Finding the share of Al replaced by Ga that gives AlN (rock salt) a target band gap

Goal: a band gap of 1.8 eV for AlN (rock salt), within 0.2 eV, by varying the share of Al replaced by Ga. All runs use PBEsol in VASP 6.6.1. Calculations can be run at 0, 25, 50, 75 and 100 % and at no other settings.

At 100 %, the first calculation gives 0.5 eV. The first run used an end of the available range and gave a value below the target. Only settings on one side remain, so 75 % is run next. It gives 0.8 eV.

The last step moved toward the target without reaching it. At 25 %, further on, the result is 1.8 eV. The result lies within the tolerance of the target, and the search stops after three runs.